The aim is to identify, among 10 crystals that contain bismuth, a crystal whose mean nearest-neighbour distance is 2.85 Å within 0.04 Å. Calculations with HSE06 in the unnamed code are performed on one candidate at a time.

Each candidate's mean atomic mass has been determined previously and is shown below.

```json
[
  {"candidate": "Ba2Na4SrCaBi4", "structure": "C2/m", "mean atomic mass (u)": 110.85},
  {"candidate": "Tl4Bi3Sb", "structure": "I4/mmm", "mean atomic mass (u)": 195.78},
  {"candidate": "Cd2Ag3BiO6", "structure": "C2/m", "mean atomic mass (u)": 71.12},
  {"candidate": "PtBi2", "structure": "Pa-3", "mean atomic mass (u)": 204.35},
  {"candidate": "Ga2In2Bi3As", "structure": "Pmm2", "mean atomic mass (u)": 133.87},
  {"candidate": "BaSrLi2Bi2", "structure": "P-3m1", "mean atomic mass (u)": 109.46},
  {"candidate": "InAu6Bi5", "structure": "R32", "mean atomic mass (u)": 195.13},
  {"candidate": "CrBiO3", "structure": "R3c", "mean atomic mass (u)": 61.79},
  {"candidate": "Lu2BiN", "structure": "P4/nmm", "mean atomic mass (u)": 143.23},
  {"candidate": "AlGa3Bi3N", "structure": "Pmm2", "mean atomic mass (u)": 109.64}
]
```

Earlier results for crystals that contain bismuth show that those with a higher mean atomic mass mostly have a larger mean nearest-neighbour distance, and this tendency guides the choice of candidates.

The first calculation concerns Lu2BiN and yields a mean nearest-neighbour distance of 2.45 Å. As the result is too low, InAu6Bi5 is chosen next, its mean atomic mass of 195.13 u being higher. It produces 2.86 Å. The value lies within the tolerance of the target, and the crystal sought has been identified after two runs.